The aim is to identify which of 9 crystals that contain oxygen has a band gap of 7.4 eV, to within 0.1 eV. The band gap is calculated with HSEsol in VASP, one candidate at a time. Structural relaxation had been carried out beforehand with HSE06, and the resulting structures were used without further change. Values of the mean atomic mass, available beforehand for every candidate, are collected in the table below.

```
candidate	structure	mean atomic mass (u)
CaTiO3	I4/mcm	27.2
KTlO	C2/m	86.5
SiO2	P4_12_12	20.0
ZnMoO4	P2/c	37.6
BaO	NiAs type	76.7
Sr2NbAlO6	Fm-3m	39.1
TiGeO3	cubic perovskite	33.7
Ba2SO	Pnnm	80.7
SrSc2ZrO6	P4/mmm	36.5
```

In selecting candidates, use is made of the observation, based on earlier results for crystals that contain oxygen, that a higher mean atomic mass is mostly associated with a smaller band gap.

1. As the first candidate, BaO is calculated, yielding a band gap of 3.7 eV.
2. The result is below the target, which points to a crystal with a lower mean atomic mass. For SiO2, with a mean atomic mass of 20.0 u, the value obtained is 7.4 eV.

The result matches the target of 7.4 eV within the tolerance, so this crystal is identified as the one sought.